**Which thickness of a film with (11-20) faces brings GaAlN2 (P3m1) to the wanted electron affinity?**

We calculate the electron affinity of GaAlN2 (P3m1) with PBE in CP2K at several values of the thickness of a film with (11-20) faces, and stop when it reaches 3.45 eV within 0.02 eV. These calculations start from structures that we relax beforehand with PBEsol. At present the workflow accepts just the settings 4.7, 6.3, 7.9 and 9.4 Å.

At 4.7 Å, the first calculation yields 3.79 eV. At the outermost setting the first run gives a value that is too high. The remaining candidates all lie on one side, and the next run, with 7.9 Å, gives 3.50 eV. Still short of the target, we push further to 9.4 Å, which gives 3.44 eV. With 3.44 eV at 9.4 Å, we reach the target after three runs.